Calculations with LDA in VASP are used to locate the number of layers at which MoS2 (R3m) has a band gap of 1.148 eV, within 0.050 eV. Calculations are available only at 1, 2, 3 and 4 layers.

The initial run is made at 1 layer and gives 1.868 eV. A value that is too high at the extreme setting of the range leaves only one direction open. The search continued with 3 layers and obtained 0.950 eV. Because the target lies between the values at 1 layer and 3 layers, the search continues at 2 layers, where the result is 1.179 eV. This lies within the tolerance, and the search ends after three runs.

For reference, the runs described above are listed below in the sequence in which they were made.

| layers | band gap (eV) |
|---|---|
| 1 | 1.868 |
| 3 | 0.950 |
| 2 | 1.179 |